The minimum direct gap of crystals of space group P6_3/mmc and a search for a set value

Among 10 crystals of space group P6_3/mmc, we search for a minimum direct gap of 2.491 eV, with a tolerance of 0.100 eV. The minimum direct gap is calculated for one candidate after another, with HSE06@PBE in GPAW 26.7.0. The crystal structures were relaxed with LDA before these calculations.

Below is the known mean atomic mass for each candidate.

| candidate | mean atomic mass (u) |
|---|---|
| MgO | 20 |
| AlInS3 | 48 |
| K2S | 37 |
| GaInO3 | 47 |
| K2Se | 52 |
| C | 12 |
| MgTe | 76 |
| RbLiO | 36 |
| K2Te | 69 |
| SrO | 52 |

Earlier results for crystals of space group P6_3/mmc show a trend. Those with a higher mean atomic mass mostly have a smaller minimum direct gap. I used this to choose the next candidate. The search begins with RbLiO. Its minimum direct gap is 4.379 eV. The value is too high, so the next crystal needs a higher mean atomic mass. We try K2Te (69 u) and get 2.553 eV. This is within the tolerance of the target. So this is the crystal we were looking for.